For Si3Ge5 (P3m1), the aim is to find the biaxial strain in the (0001) plane at which the density comes to 4.23 g/cm³, within 0.01 g/cm³, using PET-MAD-S 1.6 calculations in UPET. Within this work, runs are possible at 0, +0.5, +1 and +1.5 % and at no other settings.

The first run, at 0 %, gives 4.27 g/cm³. It is known that stretching a crystal usually lowers its density. With the present value too high, the next run therefore uses +1 %, which yields 4.21 g/cm³. According to a linear estimate from the last two runs, the target lies near +0.67 %. The closest available setting, +0.5 %, gives 4.24 g/cm³. Since this result is close enough to the target of 4.23 g/cm³, the search ends.